### Finding the biaxial strain in the (0001) plane at which Zn2SeS (P3m1) reaches a target phonon-limited electron mobility at 300 K normal to the strained plane

Which biaxial strain in the (0001) plane gives Zn2SeS (P3m1) a phonon-limited electron mobility at 300 K normal to the strained plane of 459 cm²/(V s), within 4 cm²/(V s)? Runs with PBEsol in Quantum ESPRESSO 7.5 are carried out until this is settled. For the mobility, the bands were fitted to HSE06 in VASP, and the electron–phonon couplings come from a GGA in Quantum ESPRESSO. Each run must use one of the following settings: -0.8, 0, +0.8 and +1.6 %.

Starting at 0 %, the value comes out as 506 cm²/(V s). The value is above the target, and one run alone does not indicate the direction of change. A second run at -0.8 % gives 530 cm²/(V s). The last two runs suggest, by a linear estimate, a setting of about +1.57 %. The closest one available is +1.6 %, and it yields 458 cm²/(V s). This result lies within the tolerance of the target, and the search ends here.